**Search over share of Sb replaced by Bi for a target formation energy in MnCoSb4 (P2/m)**

Using PBE in VASP, the share of Sb replaced by Bi is varied until the formation energy of MnCoSb4 (P2/m) lies within 0.010 eV/atom of 0.049 eV/atom. The available settings were limited to 0, 25, 50, 75 and 100 %.

A first run is made at 0 % and gives −0.084 eV/atom. With the first setting already at the limit of the range and its result too low, every remaining candidate lies on one side. Next in line is 25 %, with a result of −0.016 eV/atom. The last two runs, joined by a straight line, point to about 49 %. The run is made at 50 %, the nearest available setting, with a result of 0.050 eV/atom. With this value inside the tolerance, the search stops after three runs.